## Share of Ag replaced by Li as a control parameter for the density of Ag2CO3 (P2_1/m)

This protocol describes a search for the share of Ag replaced by Li at which the density of Ag2CO3 (P2_1/m) equals 5.190 g/cm³ within 0.200 g/cm³. All runs use PBEsol in VASP. Keep in mind that calculations are possible at 0, 25, 50, 75 and 100 % and at no other settings.

The first run, at 75 %, gives 3.203 g/cm³. This is too low, and one point alone does not tell us which way to move. The second run, at 50 %, gives 4.289 g/cm³.

From a linear estimate through the two most recent runs, the target should lie at about 29 %. The next run is at 25 %, the nearest available setting, and gives 5.233 g/cm³. Since this value is within the tolerance, we stop here, after three runs.

For reference, all runs are collected in the following table in the order they were carried out.

| share replaced (%) | density (g/cm³) |
|---|---|
| 75 | 3.203 |
| 50 | 4.289 |
| 25 | 5.233 |